## Pressure as a control on the lattice parameter c of Na2S (P6_3/mmc)

We want the lattice parameter c of Na2S (P6_3/mmc) at 6.36 Å, within 0.04 Å. Calculations with PBE in Quantum ESPRESSO 7.5 tell us which pressure achieves this. Runs are available at 0, 2, 4 and 8 GPa and at no other setting, so the answer must be one of these.

We begin at 0 GPa, which gives 6.63 Å. So far the result is too high. We know that pressure usually shortens the lattice parameters. This points us to 2 GPa, and the run there gives 6.34 Å. This result meets the target within the tolerance, and the search ends. Exactly 6.36 Å corresponds, by interpolation between the runs, to about 1.86 GPa.